Here the aim is to adjust the biaxial strain in the (100) plane until the volume per atom of NbMo (Cmmm) comes within 0.050 Å³ of 16.550 Å³. Each run is a calculation with PBEsol in GPAW. Only the settings -1.5, 0, +1.5 and +3 % are available for the calculations.

We begin at 0 % and obtain 16.252 Å³. The current value is too low. From physics we expect the following: stretching a crystal usually gives it more volume. Following this, we continue with +3 % and obtain 16.865 Å³. The last two runs define a straight line, which crosses the target at approximately +1.5 %. At the nearest available setting, +1.5 %, we obtain 16.557 Å³. Since this value is close enough to the target of 16.550 Å³, the search is complete. It took three runs.